### Finding the thickness of a film with (100) faces that gives Pt2Si (I4/mmm) a chosen mean nearest-neighbour distance

The target is a mean nearest-neighbour distance of 2.4305 Å for Pt2Si (I4/mmm), within 0.0010 Å. The setting to vary is the thickness of a film with (100) faces. Each run uses PBEsol in VASP. The available settings are 3.9, 5.9, 7.9 and 9.8 Å. No others can be used.

A run at 5.9 Å comes first. It returns 2.4172 Å.

Too low. A single run cannot show the direction. The next run is at 3.9 Å. It yields 2.4098 Å.

The last step went the wrong way. So the next run is at 9.8 Å, on the other side. It gives 2.4362 Å.

The target lies between the results at 5.9 Å and 9.8 Å. So the next run is at 7.9 Å, between them. It gives 2.4299 Å.

That lies within the tolerance. The search took four runs.